Finding the pressure that gives InAgPCl (P-6m2) a target mean nearest-neighbour distance

The mean nearest-neighbour distance of InAgPCl (P-6m2) should come to 2.661 Å, within 0.006 Å. Runs with PBE in CP2K search for the pressure that gives it. Calculations can be done at 0, 2, 4 and 6 GPa and at no other settings.

A first run at 0 GPa yields 2.709 Å. Because pressure usually brings the atoms closer together, a value that is too high points to 4 GPa as the next setting. It gives 2.627 Å.

A straight line through the last two runs reaches the target at about 2.3 GPa. The nearest available setting, 2 GPa, gives 2.663 Å. This meets the target of 2.661 Å within tolerance, and no further runs are needed.